At which pressure does the volume per atom of In3Cu5O4 (Cm) come to 14.47 Å³, within 0.05 Å³? Calculations with PBEsol in VASP 6.6.1 are used to answer this. No runs can be made at settings other than 0, 1.5, 3, 4.5 and 6 GPa.

The search begins at 0 GPa, which gives 15.54 Å³. The last result is too high. Given that pressure lowers the volume per atom, the search moves to 1.5 GPa. This setting yields 15.24 Å³.

A linear estimate based on the last two runs gives roughly 5.4 GPa. The next run uses 6 GPa, nearest to that, and yields 14.49 Å³. With this result the target of 14.47 Å³ is met within the tolerance, after three runs in total.

The following table gives every run described above, in chronological order.

```
pressure (GPa)  volume per atom (Å³)
0                              15.54
1.5                            15.24
6                              14.49
```